The search seeks, among 11 films that contain tantalum, one with a density of states near the Fermi level of 1.40 states/eV per atom to within 0.05 states/eV per atom, calculating each candidate in turn with PBE in Quantum ESPRESSO 7.5. Earlier calculations give the following mean nearest-neighbour distances for the candidates.

| candidate | crystal structure | film | mean nearest-neighbour distance (Å) |
|---|---|---|---|
| TaB(001) | rock salt | 11.5 Å | 2.26 |
| TaN(11-20) | WC type | 5.9 Å | 2.12 |
| Ta2W2Mo(110) | I4mm | 4.6 Å | 2.61 |
| Ta2CoMo(110) | Heusler | 6.7 Å | 2.65 |
| Ti3Ta2N5(110) | – | 8 Å, Ta at the surface | 2.11 |
| Ta4WC5(100) | I4/m | 10.6 Å | 2.13 |
| Hf2Ta3C5(110) | I4/mmm | 4.5 Å | 2.19 |
| ScTaGe4(110) | F222 | 8.9 Å | 2.62 |
| TaNb(010) | Cmme | 9.4 Å | 2.78 |
| Hf2TaC3(001) | I4/mmm | 13.7 Å | 2.22 |
| TaNb2Mo(010) | – | 9 Å, Ta at the surface | 2.78 |

Earlier results for films that contain tantalum show that those with a larger mean nearest-neighbour distance mostly have a higher density of states near the Fermi level, which guides the choice of candidates. The first candidate, Ta2CoMo(110), gives a density of states near the Fermi level of 1.00 states/eV per atom. Too low, so the search turns to a larger mean nearest-neighbour distance, choosing TaNb(010) (2.78 Å), which gives 1.44 states/eV per atom. It is thus the crystal sought, found after two runs.